Using VASP 6.6.1 with rev-vdW-DF2, we search for the biaxial strain in the (0001) plane at which the density of Ge2SbAsTe5 (P3m1) equals 6.17 g/cm³, allowing 0.01 g/cm³. Runs can be performed at -0.8, 0, +0.8 and +1.6 %, but not at any intermediate setting.

At 0 %, the first result is 6.27 g/cm³. The value we have is too high, and stretching a crystal usually lowers its density. This places the next run at +0.8 %, which returns 6.22 g/cm³. Fitting a straight line to the last two runs gives about +1.60 %. Running at +1.6 %, the nearest setting, yields 6.17 g/cm³. This is within the tolerance, so the search ends here after three runs.